We have 9 crystals that contain antimony. We want one whose band gap is 2.4 eV, give or take 0.1 eV. Candidates are calculated one by one with r2SCAN in VASP. Structural relaxation was done first, with PBEsol, not with the method used for the values here.

For each candidate we already have the mean atomic mass:

```
candidate       structure  mean atomic mass (u)
Si3Sb4O12           I-43d                    40
InSbTe3                Cm                   124
PdSnSb2               R3m                   117
Al2GaInSb4             Cm                    91
Al2Ga3Sb4As          Imm2                    83
Pb2Sb3AsO12          P312                    58
Fe4Sb2TeSe          P-6m2                    84
Ga2InSbP2           I-4m2                    73
TiCoSb       half-Heusler                    76
```

We use a rule from earlier results for crystals that contain antimony. A higher mean atomic mass usually comes with a smaller band gap. This guides the choice. First up is Al2Ga3Sb4As, with a result of 0.7 eV. Too low. The next candidate should have a lower mean atomic mass. We take Pb2Sb3AsO12 (58 u), which gives 2.4 eV. So this crystal is the one sought. We stop here.